### Searching among crystals of space group R-3m for a given lattice parameter a

The task is to find, among 9 crystals of space group R-3m, a crystal whose lattice parameter a is 3.4275 Å, with a tolerance of 0.0400 Å. Each candidate is calculated in turn using revPBE+D3(BJ) in VASP 6.6.1.

The table below gives the mean atomic mass of each candidate, which is known in advance.

| candidate | mean atomic mass (u) |
|---|---|
| AgHF2 | 36.72 |
| MgZnO2 | 30.42 |
| RbBiO2 | 81.61 |
| Sb2TeSe2 | 105.81 |
| KBiO2 | 70.02 |
| AgBiO2 | 87.21 |
| LiBiO2 | 61.98 |
| LiHF2 | 11.49 |
| PbI2 | 153.67 |

Since earlier results for crystals of space group R-3m show the lattice parameter a mostly to be larger when the mean atomic mass is higher, the candidates are chosen with this in mind.

For the first candidate, PbI2, the lattice parameter a comes out at 4.5155 Å.

Since the value exceeds the target, the next candidate should have a lower mean atomic mass. This is LiBiO2, at 61.98 u, which yields 3.4288 Å.

This crystal is therefore the one we were looking for, and no further candidates need checking.